Among 13 crystals of space group I-4, one with a longitudinal speed of sound of 3.15 km/s to within 0.10 km/s is sought. Candidates are calculated one after another, using PBE in VASP 6.6.1. The candidates and their known mean atomic mass are listed below.

```
candidate   mean atomic mass (u)
KLi2AgF4                   29.61
Ga2HgSe4                   93.70
Be2SiGeAs4                 52.30
LiPbBO4                    41.28
GaInCdSe4                  87.55
SnCO4                      32.45
MgZnCd2S4                  55.34
Li2AlBS4                   22.49
ZnGaInTe4                 108.62
MgCdGe2As4                 72.71
Mg2SiSnN4                  31.43
LiCdPO4                    30.62
AlGa4P5                    46.07
```

Earlier results for crystals of space group I-4 show that those with a higher mean atomic mass mostly have a lower longitudinal speed of sound. This guides the choice of candidates. The first candidate is ZnGaInTe4, with a calculated longitudinal speed of sound of 2.98 km/s. As the result lies below the target, Ga2HgSe4 is chosen next for its lower mean atomic mass of 93.70 u. It yields 3.12 km/s. This meets the target within the tolerance, and the crystal sought is thus identified.